### Selecting crystals that contain gallium by mean nearest-neighbour distance

Which of 11 crystals that contain gallium has a mean nearest-neighbour distance of 1.61 Å, within 0.04 Å? The mean nearest-neighbour distance is calculated with PBE+D3(BJ) in VASP 6.6.1, one candidate at a time.

Each candidate with its known mean atomic mass:

```
candidate,mean atomic mass (u)
GaAuTeSe (P-6m2),118.3
GaAl3As4 (Pm),56.3
GaSb3Te6 (Cm),120.1
Ga4Tl4Se5S3 (P3m1),99.2
GaSe (P-6m2),74.3
AlGa3B4Sb4N4 (P-6m2),51.4
GaHgSeS (P3m1),95.3
Ga2Hg2TeSe3 (P3m1),113.1
GaB3PN3 (Pmm2),21.9
GaB3SbN3 (Pmm2),33.2
Ga2PN (P-6m2),46.1
```

Earlier results for crystals that contain gallium show that those with a higher mean atomic mass mostly have a larger mean nearest-neighbour distance. This trend guides the choice of candidates, and it applies only to crystals that contain gallium.

GaSe comes first and gives 2.46 Å.

This is too high, so a crystal with a lower mean atomic mass is next: GaB3SbN3, with 33.2 u. It gives 1.59 Å.

Target reached: GaB3SbN3 gives 1.59 Å, after two runs in total.